Task: among 10 crystals that contain magnesium, identify one whose bulk modulus is 77.24 GPa to within 2.00 GPa. The bulk modulus is obtained with PET-MAD-S 1.6 calculations in UPET, one crystal at a time. The candidates and their volumes per atom, as found in earlier calculations, are given in the table.

```
candidate,structure,volume per atom (Å³)
MgAuAs,P6_3mc,19.395
Mg2TeS,P3m1,27.780
MgPbS2,P4/mmm,22.910
Mg5HgTe3S3,P3m1,28.437
MgReN2,P6_3/mmc,9.472
MgZn3Te2Se2,P3m1,26.667
Na2Mg2SbAs,Pmma,25.000
MgCd4Te5,R3m,34.896
Mg5Te3Se2,R3m,30.617
MgZnHgTe3,C222,32.431
```

We are guided by earlier results for crystals that contain magnesium: where the volume per atom is larger, the bulk modulus is mostly lower.

1. First, MgZn3Te2Se2: 47.45 GPa.
2. The result is too low, so a crystal with a smaller volume per atom comes next: Na2Mg2SbAs, with a volume per atom of 25.000 Å³. It gives 29.34 GPa.
3. Against expectation, Na2Mg2SbAs moved away from the target. The volume per atom is therefore not decisive on its own. The search continues. Since the value falls short of the target, we choose a smaller volume per atom: MgAuAs (19.395 Å³), which gives 76.67 GPa.

That matches the target within the tolerance, and the search is complete after three runs.